The goal was to find, among 10 crystals that contain ruthenium, a crystal with a density of states near the Fermi level of 1.03 states/eV per atom, give or take 0.03 states/eV per atom. Candidates were calculated one by one with PBEsol in Quantum ESPRESSO.

For each candidate, the mean atomic mass was known beforehand:

| candidate | mean atomic mass (u) |
|---|---|
| PdRuGe2 (Pmc2_1) | 88 |
| Co6RhRu (Pmm2) | 70 |
| CuAgRu (I4mm) | 91 |
| RuMoN2 (P-3m1) | 56 |
| NiRhRu2 (Pmmm) | 91 |
| Nb2VRu3Si3 (Amm2) | 69 |
| CrRuB8 (P2/m) | 24 |
| AlCuRu2 (I-4m2) | 73 |
| Co2Rh2Ru (I4/mmm) | 85 |
| Al4CoNi2Ru (Pmmm) | 48 |

For crystals that contain ruthenium, earlier results suggested that a higher mean atomic mass usually meant a higher density of states near the Fermi level, so the search followed that lead. First came RuMoN2, and its density of states near the Fermi level turned out to be 0.81 states/eV per atom. Too low, and the search moved to a higher mean atomic mass, choosing AlCuRu2 (73 u), which gave 0.95 states/eV per atom. According to a linear estimate, the target corresponded to a mean atomic mass of about 83 u. The best match left was Co2Rh2Ru, at 85 u, giving 1.14 states/eV per atom. The search ended without a match. Judging by the results so far and the rule that had guided the search, the crystal we wanted should have had a mean atomic mass between 73 u and 85 u, yet none of the untried candidates fell in that range. The closest result, after three runs, was that of AlCuRu2, at 0.95 states/eV per atom.